Adjusting pressure to reach a set mean nearest-neighbour distance in Co2NiPdPt2 (C2/m)

At which pressure would the mean nearest-neighbour distance of Co2NiPdPt2 (C2/m) come to 2.6232 Å, within 0.0010 Å? This was determined by PBE calculations in SIESTA 5.4.2. The set of settings at which runs could be made was restricted to 0, 1.5, 3 and 6 GPa.

At 0 GPa, the first run gave 2.6368 Å. At this point the result was too high. It is known that pressure usually brings the atoms closer together. The search therefore moved to 3 GPa, which gave 2.6237 Å. The result lay close enough to the target of 2.6232 Å, so the search stopped here.